Finding the biaxial strain in the (001) plane that gives Al2GaAs2P (I-4m2) a chosen band gap

Target: a band gap of 1.863 eV ± 0.030 eV for Al2GaAs2P (I-4m2). Setting varied: biaxial strain in the (001) plane. Method: G0W0@PBE, run in VASP 6.6.1. The crystal structures were relaxed beforehand with PBE. Runs are possible only at the following settings: 0, +1, +2 and +3 %.

First run: 0 %, giving 2.031 eV. Since the first run sat at one end of the range and came out too high, only the settings on the opposite side are left. +2 % is next and gives 1.792 eV.

By a straight line through the last two points, the target lies at about +1.4 %. +1 % is nearest and gives 1.949 eV. Neither +1 % nor +2 %, which are neighbours, gives a result within the tolerance of the target, although 1.863 eV lies between their results. The best is +2 % at 1.792 eV. Interpolating linearly gives about +1.5 % for the target.